The target is a strain normal to the plane of -1.6 % for CdHgTeS (P3m1), within 0.2 %. I varied the biaxial strain in the (0001) plane and calculated each setting with Stillinger-Weber in LAMMPS 22 Jul 2025. The settings available to me are -2, -1, +1 and +2 %, and nothing in between.

The first run, at -2 %, gives 1.6 %. The current value is too high. The relevant fact here is that a crystal that is stretched in a plane usually gets thinner across it. Following it, the next setting is -1 %. That run gives 0.8 %. A linear estimate through the last two runs points to about +2.0 %. +2 % is the nearest setting available, and it gives -1.6 %. That is close enough to the target of -1.6 %, and I stopped there.